The question addressed is at which biaxial strain in the (110) plane the in-plane stress of LaMg (CsCl type) comes to 0.4 GPa, within 0.1 GPa. It is answered with PET-OMAD-S calculations in UPET 0.3.1. The available settings are limited to -1, -0.5, +0.5 and +1 %.

A first run is made at -0.5 % and gives -0.4 GPa. Because more stretching needs more tensile stress, and the value so far is too low, the search was moved to +0.5 %. A value of 0.3 GPa was found. This lies within the tolerance of the target, and the search is stopped here.